Among 14 crystals of three elements, the one with a band gap of 2.015 eV, within 0.100 eV, was sought. The band gap was calculated for one candidate at a time at the LDA level with GPAW. The atomic positions and cell parameters had been optimized with r2SCAN before these calculations were performed.

For each candidate, the mean atomic mass is already known and is given in the table below.

| candidate | structure | mean atomic mass (u) |
|---|---|---|
| TlAgSe2 | I-42d | 117.5 |
| NaZnSb | P4/nmm | 70.0 |
| YInN2 | C2/m | 57.9 |
| Tl3GeF7 | P4/mbm | 74.4 |
| GeSn3C2 | Cm | 75.5 |
| AsNO | Cc | 35.0 |
| CsSnI3 | cubic perovskite | 126.5 |
| In3SbAs2 | I-4m2 | 102.7 |
| SnSiO4 | I-4 | 35.1 |
| Sn2OF5 | C2/m | 43.6 |
| Pt8Si7Ge | Pm | 114.4 |
| ZrTi3Si8 | Amm2 | 38.3 |
| Sc2Sn2O7 | C2/m | 39.9 |
| Sc2GeS4 | I-4m2 | 41.5 |

Among crystals of three elements, a higher mean atomic mass has been found in earlier results to go mostly with a smaller band gap, and the selection was guided accordingly.

The calculation for GeSn3C2, chosen as the first candidate, yielded 0.000 eV. As the value was too low, AsNO was taken next because of its lower mean atomic mass of 35.0 u. A value of 2.521 eV was obtained. A straight line through the last two results put the target at a mean atomic mass of about 43.1 u. Of the candidates left, Sn2OF5 came nearest, at 43.6 u, and gave 1.992 eV. This crystal is therefore the one that was sought, and the search was ended.